We calculate the shear modulus of 11 crystals of space group Pm one by one with SevenNet-0 in SevenNet until one reaches 42 GPa within 2 GPa. The table below collects the volume per atom of every candidate from earlier calculations.

```json
[
  {"candidate": "CoPd3Si2Ge2", "volume per atom (Å³)": 15.0},
  {"candidate": "MnFe2NiB4", "volume per atom (Å³)": 8.1},
  {"candidate": "Ni3PdGe4", "volume per atom (Å³)": 14.4},
  {"candidate": "Ni8Si3Ge5", "volume per atom (Å³)": 13.1},
  {"candidate": "Co3Ni4PtSi4", "volume per atom (Å³)": 11.4},
  {"candidate": "Ba2Ca2LiMg3Zn4", "volume per atom (Å³)": 26.8},
  {"candidate": "Ni2PdIrGe4", "volume per atom (Å³)": 15.0},
  {"candidate": "Zr4Pt3RuSi4", "volume per atom (Å³)": 16.5},
  {"candidate": "Ni6Pt2Si7Ge", "volume per atom (Å³)": 13.2},
  {"candidate": "Ni4Pt2Si5Ge", "volume per atom (Å³)": 13.1},
  {"candidate": "Si3Ge2SnN8", "volume per atom (Å³)": 12.3}
]
```

Among crystals of space group Pm, a larger volume per atom mostly goes with a lower shear modulus, according to earlier results. The search uses this to pick the next candidate. The first candidate is CoPd3Si2Ge2, and its shear modulus comes out as 20 GPa. The result is too low. A smaller volume per atom points to Co3Ni4PtSi4, with 11.4 Å³, and the calculation gives 42 GPa. This crystal meets the target of 42 GPa, and the search stops.